## Searching among crystals of space group Cm for a prescribed minimum direct gap

The question is which of 15 crystals of space group Cm has a minimum direct gap of 5.02 eV, to within 0.20 eV. The minimum direct gap is calculated for one candidate at a time with VASP 6.6.1 at the mBJ level. The crystal structures had previously been relaxed with PBEsol. The following table lists the known mean atomic mass of all candidates.

```
candidate,mean atomic mass (u)
ZrGe3O8,36.43
Mg3Zn5O8,32.99
InAlN2,42.45
Sc2AlBiO6,42.19
AlIn2Sb3,103.65
Al7GaN8,23.17
Ga6SbAsP4,61.58
CdSnO3,55.82
NaLiAs2Se4,61.96
AlGa4InN6,42.06
Zn2CdO3,48.53
In2Cd3GeO8,54.82
ScGa3O6,35.01
AlIn3As4,83.89
Zn3HgS4,65.62
```

Earlier results for crystals of space group Cm show that those with a higher mean atomic mass mostly have a smaller minimum direct gap, and this guides the choice of candidate. First in line is ZrGe3O8, with a calculated minimum direct gap of 4.51 eV. The next candidate, Mg3Zn5O8, has a lower mean atomic mass, namely 32.99 u, since the last result was too low. Its value is 3.33 eV. Contrary to the rule of thumb, Mg3Zn5O8 has moved away from the target, and so the mean atomic mass cannot be the only factor. We carry on with the remaining candidates. As the result falls short of the target, the next candidate should have a lower mean atomic mass. Al7GaN8, with 23.17 u, yields 4.96 eV. This is the crystal that was looked for, and no further candidates need be examined.